The question was at which pressure the volume per atom of FeGe (rock salt) reached 15.1 Å³, within 0.1 Å³. It was answered with PBE calculations in the unnamed code. Runs were available for -2, -1, 0, 1.8, 4.2, 9, 18, 30 and 60 GPa, and only for these.

The search began at −2 GPa, which gave 15.5 Å³. 1.8 GPa was run next and gave 14.8 Å³. It lay on the side indicated by physics, since pressure lowers the volume per atom and the value so far had been too high. From the last two runs, a linear estimate placed the target near 0.2 GPa. Since 0 GPa was the closest available setting, it was used, giving 15.1 Å³. The search ended here, since the result was within the tolerance.